In this part I wanted to find out at which share of Cu replaced by Pt the mean nearest-neighbour distance of Cu (fcc) reaches 2.6297 Å, within 0.0100 Å. To answer this I ran calculations with PBEsol in VASP. The settings available to me were 0, 25, 50, 75 and 100 %, and no others.

At 0 %, where I began, the value came out as 2.5231 Å. Since I had started at one end of the range and the result was too low, I could only move in one direction. I chose 50 % next, and it gave 2.6259 Å. That is close enough to the target of 2.6297 Å, and the search ended after two runs.